Reaching a target band gap in Zn2CdS3 (P3m1) by varying the biaxial strain in the (0001) plane

Goal: a band gap of 2.92 eV for Zn2CdS3 (P3m1), within 0.01 eV, by choosing the biaxial strain in the (0001) plane. Method: mBJ, run in VASP 6.6.1. Structure relaxation was done separately, with PBEsol. Only the settings -1.6, -0.8, 0, +0.8 and +1.6 % are open to us.

The first run, at +1.6 %, gives 3.04 eV. The search starts at the edge of the range of settings. That first value is already too high. So every remaining candidate lies on one side. Next comes 0 %. The result is 2.97 eV.

A straight line through the last two runs reaches the target at about -1.14 %. The nearest available setting is -0.8 %. It gives 2.92 eV. That result is close enough to the target of 2.92 eV. The search stops here.